Problem: find a crystal among 12 films that contain phosphorus with an electron affinity of 4.9 eV, within 0.1 eV. Method: calculate the electron affinity with PBEsol+D3 in SIESTA 5.4.2, candidate by candidate. The geometry of each crystal was taken from a previous relaxation with PBEsol. Earlier calculations give the band gap of each candidate, as listed in the table below.

```
candidate,crystal structure,film,band gap (eV)
Al4GaP5(11-20),R3m,5.8 Å,0.30
Ga5As3P2(11-20),R3m,7.9 Å,1.04
AlIn3P4(11-20),P3m1,6.1 Å,1.19
Be3Si3AsP5(11-20),–,"11 Å, As at the surface",0.16
Be3Si3SbP5(11-20),–,"11 Å, Sb at the surface",0.21
AlGa2As2P(11-20),P3m1,5.9 Å,0.27
Ga2SbP(110),–,"9 Å, P at the surface",0.41
B10As2P3N5(11-20),–,"7 Å, As at the surface",0.21
B10Sb2P3N5(11-20),–,"7 Å, Sb at the surface",0.35
Ga2AsP(100),P-4m2,13.7 Å,0.75
Al5As4P(010),Cm,8.0 Å,1.10
Mg3P2(11-20),P-3m1,6.2 Å,0.68
```

Earlier results for films that contain phosphorus show that those with a larger band gap mostly have a smaller electron affinity. This guides the choice.

We begin with Ga5As3P2(11-20). Its electron affinity comes out as 4.0 eV.

The result is below the target. We therefore turn to a crystal with a smaller band gap, namely B10As2P3N5(11-20) (0.21 eV), and obtain 4.6 eV.

Since the value is too low, we choose Be3Si3AsP5(11-20), whose band gap is smaller, at 0.16 eV. Its result is 5.0 eV.

The search is therefore complete after three runs, and this crystal is the answer.